**Biaxial strain in the (0001) plane as a means to set the mean nearest-neighbour distance of PdTe2 (CdI2 type)**

The aim here is to find the biaxial strain in the (0001) plane that gives PdTe2 (CdI2 type) a mean nearest-neighbour distance of 2.7207 Å, within 0.0020 Å. All runs use PBEsol, in Quantum ESPRESSO 7.5. Runs are available only at -2.4, -1.2, 0, +1.2 and +2.4 %.

The first run, at 0 %, gives 2.7100 Å.
The next run uses +2.4 % and gives 2.7311 Å. This choice follows from the last result, which was too low, and from the fact that stretching a crystal usually moves its atoms apart.
A straight line through the last two runs reaches the target at about +1.2 %. The nearest setting available is +1.2 %. It gives 2.7199 Å.
This meets the target of 2.7207 Å within the tolerance. The search is complete.